The runs below search 9 crystals that contain oxygen for one with a band gap of 2.736 eV, within 0.200 eV. Candidates are taken in turn, and each is calculated with evGW0@r2SCAN in VASP. The crystal structures used here had already been relaxed with HSE06+D3 before these calculations were run.

For every candidate, the mean atomic mass is known in advance and is listed in the following table.

| candidate | structure | mean atomic mass (u) |
|---|---|---|
| FeC5O5 | C2/c | 17.81 |
| H4CN2O | Pnma | 7.51 |
| CO2 | Pbcn | 14.67 |
| RuC3Br2O3 | C2/m | 38.32 |
| HgO | Pnma | 108.29 |
| CO2 | rutile | 14.67 |
| CO2 | P4_2/mnm | 14.67 |
| CO2 | Pa-3 | 14.67 |
| SO2 | Aea2 | 21.35 |

For crystals that contain oxygen, earlier results show that the mean atomic mass and the band gap mostly move in opposite directions, with a higher mean atomic mass usually meaning a smaller band gap. This pattern guided which candidates were tried. The first candidate is FeC5O5, which gives 6.783 eV. That result is too high, so the next candidate is a crystal with a higher mean atomic mass: RuC3Br2O3, whose mean atomic mass is 38.32 u. It gives 5.258 eV. Since the value lies above the target, the search moves to a higher mean atomic mass and takes HgO (108.29 u), which yields 2.868 eV. With this the search ended, since this crystal meets the target of 2.736 eV, after three runs in total.